The question is which of 9 films that contain manganese has a net spin moment per atom of 0.653 μB, to within 0.020 μB. Candidates are calculated one after the other with AM05 in SIESTA. The crystal structures were relaxed beforehand with PBEsol.

The density of states near the Fermi level of every candidate is known from earlier calculations. The following table collects these values.

| candidate | crystal structure | film | DOS within 0.2 eV of the Fermi level (states/eV per atom) |
|---|---|---|---|
| MnSi(001) | P2_13 | 4.5 Å | 0.7 |
| MnCoNiPt(110) | – | 8 Å, Mn at the surface | 1.2 |
| RbMnTe2(100) | I-4m2 | 4.3 Å | 0.3 |
| MnInNi2(110) | Heusler | 6.3 Å | 0.7 |
| NbMnO4(100) | I-4m2 | 5.8 Å | 0.1 |
| MnFeTe2(10-10) | P-3m1 | 14.1 Å | 0.8 |
| MnCo2Ni2CuPt2(110) | – | 8 Å, Cu at the surface | 1.2 |
| Mn2AsP(010) | Pmc2_1 | 11.8 Å | 0.6 |
| Nb2MnCrP2(100) | Pmn2_1 | 7.0 Å | 0.9 |

For films that contain manganese, those with a higher density of states near the Fermi level have mostly shown a larger net spin moment per atom in earlier results. The choice of the next candidate follows this pattern. MnSi(001) is calculated first. The result is 1.055 μB. The value exceeds the target, so the search moves to a lower density of states near the Fermi level. The next candidate, RbMnTe2(100), has 0.3 states/eV per atom. It yields 1.000 μB. The result is above the target. Moving to a lower density of states near the Fermi level leads to NbMnO4(100), whose density of states near the Fermi level is 0.1 states/eV per atom. The calculation gives 0.667 μB. This crystal meets the target of 0.653 μB within the tolerance. Three runs were needed in total.